# Identifying a crystal with a chosen effective electron mass among crystals that contain sodium

Among 11 crystals that contain sodium, the aim is an effective electron mass of 0.67 mₑ (tolerance 0.02 mₑ). Candidates are calculated one by one using PBE in ABINIT.

Previous calculations provide the following values of band gap for the candidates:

| candidate | structure | band gap (eV) |
|---|---|---|
| Na3LiC2O6 | Cm | 3.9 |
| Na2AlGaSi4O12 | C2 | 4.6 |
| NaPSeS | R3m | 0.6 |
| Na2AlGaO4 | P-3m1 | 1.3 |
| NaAgCl2 | P3m1 | 2.1 |
| NaZr2BiO6 | C2/m | 3.3 |
| NaAlSi2N4 | I-4 | 3.0 |
| Na3PS4 | P-42_1c | 2.3 |
| NaSbO2 | C2/c | 1.5 |
| Na2AlInSi4O12 | C2 | 4.3 |
| NaAlGaAgO4 | P-3m1 | 0.4 |

Prior data on crystals that contain sodium link a larger band gap with a larger effective electron mass in most cases. This relation directs the search.

1. The first candidate is NaAgCl2, with an effective electron mass of 0.40 mₑ.
2. Too low: the next candidate needs a larger band gap. NaZr2BiO6, at 3.3 eV, yields 1.57 mₑ.
3. Drawing a straight line through the last two results suggests a band gap near 2.4 eV. The nearest remaining candidate is Na3PS4 (2.3 eV), giving 0.66 mₑ.

Na3PS4 gives 0.66 mₑ, which meets the target of 0.67 mₑ. In total, three runs were needed.